# The formation energy of crystals of space group I-4m2 that contain arsenic: selection of a crystal with the wanted value

The formation energy is calculated with SevenNet-l3i5 in SevenNet for one candidate at a time, until one of 12 crystals of space group I-4m2 that contain arsenic gives -0.3857 eV/atom within 0.0200 eV/atom.

For each candidate, the volume per atom from previous calculations is shown in the table below.

| candidate | volume per atom (Å³) |
|---|---|
| In3SbAs2 | 31.88 |
| Al5Sb3As2 | 27.82 |
| In3As2P | 28.60 |
| AlGa4SbAs4 | 24.89 |
| CaCoAgAs2 | 19.13 |
| BaMnCoAs2 | 20.62 |
| Al3In2As5 | 25.99 |
| Ga3SbAs2 | 25.63 |
| Ga3AsP2 | 21.68 |
| Al3SbAs2 | 25.99 |
| BaCoNiAs2 | 20.34 |
| AlGa2SbAs2 | 25.60 |

For crystals of space group I-4m2 that contain arsenic, earlier calculations indicate that the formation energy is mostly higher where the volume per atom is larger. Candidates are selected with this in mind.

First, BaCoNiAs2 is calculated. Its formation energy is -0.6464 eV/atom. Too low. A larger volume per atom is chosen next, that of Al5Sb3As2 (27.82 Å³), which yields -0.2761 eV/atom. A linear estimate from the last two results places the target near a volume per atom of 25.61 Å³. The closest remaining candidate, AlGa2SbAs2 at 25.60 Å³, yields -0.3096 eV/atom. A straight line through the last two points meets the target at a volume per atom of about 20.56 Å³. The nearest remaining crystal is BaMnCoAs2 (20.62 Å³), which gives -0.6229 eV/atom. A straight line through the last two results puts the target at a volume per atom of about 24.39 Å³. AlGa4SbAs4 comes nearest among those left (24.89 Å³) and gives -0.3251 eV/atom. The result is too high. Ga3AsP2, whose volume per atom is smaller at 21.68 Å³, follows and gives -0.3929 eV/atom. The search among the crystals ends here, since this one fulfils the condition.